This memo describes a search among 9 crystals that contain selenium for one with a minimum direct gap of 1.4 eV, within 0.1 eV. Candidates are calculated one by one with optB86b-vdW in VASP. The geometries were taken from an earlier relaxation with PBEsol.

Each candidate is listed below together with its known mean atomic mass.

| candidate | mean atomic mass (u) |
|---|---|
| SiGeSeS3 (P1) | 46 |
| GaTlTeSe (Fmmm) | 120 |
| Mg2Cd2Te3Se (C2) | 92 |
| Ga2Se3 (Cc) | 75 |
| Zn2Cd2Te3Se (C2) | 102 |
| Zr3HfSe8 (I-42m) | 90 |
| ZnHgSiSe2S2 (P-4) | 74 |
| Pb2TeSe (R-3m) | 155 |
| Cd2SeS (P3m1) | 84 |

Earlier results for crystals that contain selenium show that those with a higher mean atomic mass mostly have a smaller minimum direct gap. This guides the choice of the next candidate.

The search begins with Pb2TeSe. Its minimum direct gap is calculated as 0.5 eV.

The result lies below the target, so Mg2Cd2Te3Se is taken next because of its lower mean atomic mass of 92 u. It gives 1.4 eV.

This is the crystal in question, and no further candidates are examined.